**Searching crystals with the cubic perovskite structure for a target degree of spin polarisation near the Fermi level**

Among 8 crystals with the cubic perovskite structure, one with a degree of spin polarisation near the Fermi level within 2 % of 50 % is sought. Calculations with r2SCAN+rVV10 in VASP 6.6.1 are run for one candidate at a time. Already available for all candidates is the mean atomic mass, given in this table.

| candidate | mean atomic mass (u) |
|---|---|
| KCoF3 | 31.01 |
| BiFeO3 | 62.56 |
| RuBiO3 | 71.61 |
| VAlO3 | 25.18 |
| MnBiO3 | 62.38 |
| LaFeTe3 | 115.51 |
| FeBiTe3 | 129.53 |
| BaRuO3 | 57.28 |

The choice of candidates follows a pattern seen in earlier results for crystals with the cubic perovskite structure: a higher mean atomic mass mostly comes with a lower degree of spin polarisation near the Fermi level. Starting with BiFeO3, the calculation gives 44 %. That is too low, so a crystal with a lower mean atomic mass comes next: BaRuO3, with 57.28 u. It gives 51 %. That makes it the crystal sought, and the search stops after two runs.